For TaNbAl2O8 (Cm), the biaxial strain in the (010) plane is sought at which the density equals 5.234 g/cm³ within a tolerance of 0.020 g/cm³. The calculations use PBE in CP2K 2026.2. At settings other than -2.4, -1.2, 0, +1.2 and +2.4 %, no runs could be done.

The calculation at -1.2 % serves as a starting point and gives 5.323 g/cm³. The current result is too high, and stretching a crystal usually lowers its density. This fixes the side on which the next setting is chosen. At 0 % the calculation gives 5.237 g/cm³. The result therefore agrees with the target of 5.234 g/cm³ within the tolerance, and no further run is needed.